This section describes how I searched for the volume per atom at which the pressure of Pd (bcc) equals 3 GPa within 1 GPa, with calculations at the RPBE level in the unnamed plane-wave code. Only 14.663, 15.301, 15.548, 15.94, 16.575 and 17.213 Å³ can be used as settings.

Starting at 15.94 Å³, I obtain 0 GPa. The value so far is too low. Since a smaller volume means a higher pressure, I moved to 15.548 Å³, which gave 3 GPa. The run at 15.548 Å³ gives 3 GPa, which meets the target of 3 GPa.